## Finding a target minimum direct gap within crystals that contain carbon

The search covers 14 crystals that contain carbon. Goal: a minimum direct gap of 1.67 eV, within 0.20 eV. Each candidate is run separately with PBE in CP2K.

Candidates and their formation energy, from earlier calculations:

| candidate | structure | formation energy (eV/atom) |
|---|---|---|
| Si4GeC5 | Imm2 | −0.130 |
| TiC2O6 | C2 | −1.540 |
| Al2TeC | R3m | −0.015 |
| Si6SnC7 | R3m | −0.017 |
| BaCO3 | R32 | −2.201 |
| ZrSi7C8 | P3m1 | −0.180 |
| Si2CO6 | C222 | −1.936 |
| ZnGeCS | Pmm2 | 0.131 |
| Si4SnC5 | Imm2 | 0.021 |
| Si6GeC7 | R3m | −0.170 |
| SiPbC2 | I-42d | 0.641 |
| CO2 | R32 | −0.720 |
| MgGeC2N4 | C2/m | −0.185 |
| NaLiC2 | C2/c | 0.064 |

Earlier results for crystals that contain carbon show that a higher formation energy mostly goes with a smaller minimum direct gap. This guides the choice.

A first run on TiC2O6 returns a minimum direct gap of 3.28 eV. Too high. A crystal with a higher formation energy comes next: CO2, at −0.720 eV/atom. It gives 6.03 eV. Formation energy pointed one way, but the result for CO2 went the other. The rule of thumb has limits. To bring the value down, the next candidate has a higher formation energy: SiPbC2 (0.641 eV/atom). It returns 1.43 eV. Too low. A crystal with a lower formation energy comes next: ZnGeCS, at 0.131 eV/atom. It gives 0.67 eV. The rule of thumb fails for ZnGeCS, whose result drifted from the target. More than formation energy is at work. To bring the value up, the next candidate has a lower formation energy: MgGeC2N4 (−0.185 eV/atom). It returns 1.59 eV. With this result, the crystal sought is identified.